## Finding a crystal with a given minimum direct gap among crystals that contain phosphorus

Among 13 crystals that contain phosphorus, we look for one whose minimum direct gap equals 1.3 eV to within 0.2 eV. The minimum direct gap is calculated with r2SCAN in VASP, one candidate after another.

The following table summarises the formation energy for all candidates, as obtained in earlier calculations.

| candidate | formation energy (eV/atom) |
|---|---|
| Ga2BP3 (I-4m2) | -0.306 |
| Al4AsP3 (Amm2) | -0.713 |
| KPTeH2O3 (Cm) | -1.501 |
| KPH2SeO3 (Cm) | -1.606 |
| Ga4Sb3P (Pmm2) | -0.259 |
| Al2In2AsP3 (R3m) | -0.511 |
| ScPO4 (I4_1/amd) | -3.217 |
| GaIn4AsP4 (R3m) | -0.370 |
| Al4GaAs3P2 (I-4m2) | -0.624 |
| Al3Ga2P5 (Cm) | -0.654 |
| SrP2C (R-3m) | -0.204 |
| NaPF4 (R-3m) | -2.114 |
| In6SbAs2P3 (P31m) | -0.324 |

Since earlier results for crystals that contain phosphorus mostly pair a higher formation energy with a smaller minimum direct gap, we can use the formation energy to steer the search among these candidates.

The first candidate is ScPO4, and the calculation gives a minimum direct gap of 5.4 eV. As the last result is too high, we pick Al4AsP3, whose formation energy of -0.713 eV/atom is higher, and find 1.8 eV. A straight line through the last two results puts the target at a formation energy of about -0.365 eV/atom. Of the crystals left, GaIn4AsP4 comes nearest, with -0.370 eV/atom, and it gives 0.5 eV. A linear estimate from the last two results places the target near a formation energy of -0.581 eV/atom. Among those left, Al4GaAs3P2 comes closest with -0.624 eV/atom, and the calculation gives 1.9 eV. If we draw a straight line through the last two results, the target falls at a formation energy of roughly -0.515 eV/atom. The closest remaining candidate is Al2In2AsP3, at -0.511 eV/atom, which yields 1.4 eV. With this result inside the tolerance, we have found the crystal we were looking for.